We want the shear strain between [110] and [001] at which Si (diamond) has a mean nearest-neighbour distance of 2.3284 Å, to within 0.0008 Å. The runs use LDA in CP2K. The available settings are 0, +1.12, +2.25 and +3.38 %. There are no runs at any other setting.

At +3.38 %, the result is 2.3168 Å. Too low at an extreme setting means the search can only move one way. The next run uses +2.25 % and returns 2.3224 Å.

Draw a straight line through the last two points: it hits the target near +1.0 %. We take +1.12 %, the closest setting, and get 2.3280 Å. +1.12 % gives 2.3280 Å, which meets the target of 2.3284 Å. That took three runs.